To find a band gap of 2.229 eV, within 0.200 eV, among 9 crystals of space group C2, we calculate the band gap of single candidates in turn, with LAK in VASP.

The volume per atom of each candidate is known from earlier calculations and is listed below.

| candidate | volume per atom (Å³) |
|---|---|
| B3BiO6 | 11.4 |
| Ta3WSi2 | 16.0 |
| K2GePbO4 | 17.9 |
| In5As3N2 | 23.5 |
| B3AsO6 | 10.8 |
| Nb3WSi2 | 16.4 |
| K2GeSnO4 | 17.4 |
| B3SbO6 | 11.1 |
| YAl2Ga2InN6 | 13.0 |

We let earlier results for crystals of space group C2 guide the choice. In those, a larger volume per atom mostly came with a smaller band gap. We begin with Nb3WSi2, for which the calculation gives 0.000 eV. Since we are below the target, we choose a crystal with a smaller volume per atom. B3BiO6, at 11.4 Å³, gives 4.293 eV. The last two results, joined by a straight line, reach the target at a volume per atom of roughly 13.8 Å³. YAl2Ga2InN6, with 13.0 Å³, is the nearest candidate left, and its result is 2.090 eV. That is close enough to the target of 2.229 eV, so this crystal is our answer.